## Search among crystals of space group R3m that contain arsenic for a set volume per atom

We search 10 crystals of space group R3m that contain arsenic for a volume per atom of 23.568 Å³, allowing 0.300 Å³. The volume per atom of each candidate is computed separately with PET-OMat-S in UPET 0.3.1. We start from the mean atomic mass of each candidate, already available and shown below.

```
candidate    mean atomic mass (u)
AlInAsP                      61.9
AlGaSbAs                     73.3
AlGaAsP                      50.7
AlIn3BiAs3                  100.6
Al2GaBSbAs5                  63.1
Al3Ga2As2P3                  46.3
AlIn6Sb3As4                  98.6
AlTlAsP                      84.3
AlIn2As2P5                   56.1
In4AsP2N                     76.3
```

Earlier results for crystals of space group R3m that contain arsenic show that those with a higher mean atomic mass mostly have a larger volume per atom. This guides the choice of candidates.

1. The first candidate is AlTlAsP, and its volume per atom comes out as 25.773 Å³.
2. Since the value is above the target, we turn to AlGaSbAs, with a lower mean atomic mass of 73.3 u. It returns 26.684 Å³.
3. AlGaSbAs did not follow the expected trend: its result lies further from the target. Other factors besides the mean atomic mass matter, and the search continues. To bring the value down, the next candidate has a lower mean atomic mass. This is AlIn2As2P5 at 56.1 u, giving 23.790 Å³.

With this, the crystal that was looked for is found.